# Finding the biaxial strain in the (0001) plane that gives CrCuS2 (R3m) a chosen density

In this search, the setting that changes is the biaxial strain in the (0001) plane, and the goal is a density of 4.70 g/cm³ for CrCuS2 (R3m), within 0.01 g/cm³. All runs use PBEsol in VASP. The calculations can only be carried out at a fixed set of settings, namely -2, -1, 0, +1 and +2 %.

At 0 %, the starting point, the result is 4.76 g/cm³. The value so far is too high. Since stretching a crystal usually lowers its density, the next setting to try is +1 %, on the side this points to. It gives 4.70 g/cm³. The value now falls within the accepted range around the target, so the search is complete after two runs.